The question addressed here is what share of Pb replaced by Sn gives CdPb3Te3Se (Pmmm) a lattice parameter b of 6.2057 Å, allowing a deviation of 0.0050 Å. It is answered by calculations with PBEsol in SIESTA. Calculations are available only at 0, 16.7, 66.7, 83.3 and 100 %.

At 16.7 %, the initial calculation yields 6.2932 Å.

As the value exceeds the target and the direction is not yet known, the next run is placed at 66.7 %. It gives 6.2228 Å.

Fitting a straight line to the two most recent points suggests about 79 %. The closest setting that can be used is 83.3 %, where the result is 6.2046 Å.

This result is close enough to the target, within the stated tolerance, and the search ends at this point.